Among 12 crystals of space group Pnma that contain oxygen, the aim is to find one with a volume per atom of 30.07 Å³, within 0.40 Å³, by calculating the volume per atom with PBEsol in GPAW 26.7.0 for one candidate after another. For every candidate the mean atomic mass is already known, as listed below.

| candidate | mean atomic mass (u) |
|---|---|
| MgTiO3 | 24 |
| AlHO2 | 15 |
| Cs2O | 94 |
| KClO4 | 23 |
| Mg2SiO4 | 20 |
| CrCoO4 | 29 |
| ZnIn2O4 | 51 |
| TiSO5 | 23 |
| ZrO2 | 41 |
| KSbO3 | 42 |
| TiO2 | 27 |
| KTaO3 | 54 |

Earlier results for crystals of space group Pnma that contain oxygen show that those with a higher mean atomic mass mostly have a larger volume per atom, which guides the choice among these candidates.

For MgTiO3, the first candidate, the result is 9.84 Å³. That is too low, so a crystal with a higher mean atomic mass comes next: Cs2O, whose mean atomic mass is 94 u. It gives 29.84 Å³. The crystal thus meets the target within the tolerance, and the search ended.